A search through crystals of space group Imm2 for a given band gap

Which of 11 crystals of space group Imm2 has a band gap of 1.470 eV, within 0.060 eV? We calculate the band gap for one candidate at a time. Each run uses PBE in GPAW 26.7.0. Structure relaxation was done separately, with PBEsol.

The mean atomic mass is already known for each candidate. The table lists it.

```
candidate	mean atomic mass (u)
Ge2N2O	37.85
Cd5TeSe2S2	91.17
YScInN3	48.45
AlW2Mo2S8	64.85
BaTi2SnO6	44.78
TaNbMoC3	67.64
Tl2MoB2	105.27
Ga2InSbAs2	87.64
Al2GaAsP2	43.43
ZrHfRe2W2	168.30
ZnCd2S3	64.40
```

We know something about crystals of space group Imm2 from earlier results. When their mean atomic mass rises, their band gap mostly falls. So a candidate with a higher mean atomic mass likely has a smaller band gap.

First comes Tl2MoB2. The calculated band gap is 0.000 eV. The last result is too low. We therefore try BaTi2SnO6, whose mean atomic mass of 44.78 u is lower. This gives 1.393 eV. A linear estimate from the last two results points to a mean atomic mass near 41.44 u. The closest remaining candidate is Al2GaAsP2 (43.43 u). The result is 1.447 eV. The value agrees with 1.470 eV within the tolerance. So this crystal is the one we wanted.